# Screening crystals that contain phosphorus by density

Among 12 crystals that contain phosphorus, I looked for one with a density of 2.715 g/cm³, within 0.200 g/cm³. I calculated the density with optB88-vdW in CP2K, one candidate at a time. The table below gives the known mean atomic mass of every candidate.

<table>
<tr><th>candidate</th><th>structure</th><th>mean atomic mass (u)</th></tr>
<tr><td>PbP</td><td>P4/mmm</td><td>119.09</td></tr>
<tr><td>BP</td><td>P6_3/mmc</td><td>20.89</td></tr>
<tr><td>In5As4P</td><td>Imm2</td><td>90.48</td></tr>
<tr><td>NbP</td><td>I4_1md</td><td>61.94</td></tr>
<tr><td>Ga4AsPN2</td><td>P2_1</td><td>51.60</td></tr>
<tr><td>Nb3AsP2</td><td>Cc</td><td>69.26</td></tr>
<tr><td>AlBPN</td><td>Cm</td><td>20.69</td></tr>
<tr><td>Ca3As4P2Cl4</td><td>P3m1</td><td>47.97</td></tr>
<tr><td>In8SbAs6P</td><td>Cm</td><td>95.05</td></tr>
<tr><td>NbPF</td><td>P-6m2</td><td>47.63</td></tr>
<tr><td>Al4Sb3P</td><td>P-43m</td><td>63.02</td></tr>
<tr><td>Al2PN</td><td>P3m1</td><td>24.74</td></tr>
</table>

In my earlier results for crystals that contain phosphorus, those with a higher mean atomic mass mostly also have a higher density. I used this to guide the choice, but only within crystals that contain phosphorus. The search began with NbP, which gave a density of 6.347 g/cm³. Too high. I picked AlBPN next, with a lower mean atomic mass of 20.69 u, and obtained 2.646 g/cm³. That matches the target of 2.715 g/cm³ within the tolerance, which makes this crystal the one sought. The search took two runs.